## The uniaxial stress of NiPdGe2 (Pmn2_1) as a function of strain along [001] under uniaxial stress

For NiPdGe2 (Pmn2_1), we want the strain along [001] under uniaxial stress at which its uniaxial stress equals 0.89 GPa within 0.10 GPa. Runs with r2SCAN in the unnamed code settle this. Only the settings -1, -0.5, +0.5 and +1 % were available for the calculations.

Starting with +1 %, we get 1.16 GPa. The value so far is too high. Since more stretching needs more tensile stress, the next setting should lie on the side that corrects this, so we try -0.5 %, which gives -0.56 GPa.

The runs at -0.5 % and +1 % lie on either side of the target, so we go to +0.5 % between them, which gives 0.61 GPa. The results for +0.5 % and +1 %, two neighbouring settings, bracket the target of 0.89 GPa, but each lies outside the tolerance. The nearest is the one for +1 %, which gives 1.16 GPa. A straight line between the two results crosses the target at about +0.75 %.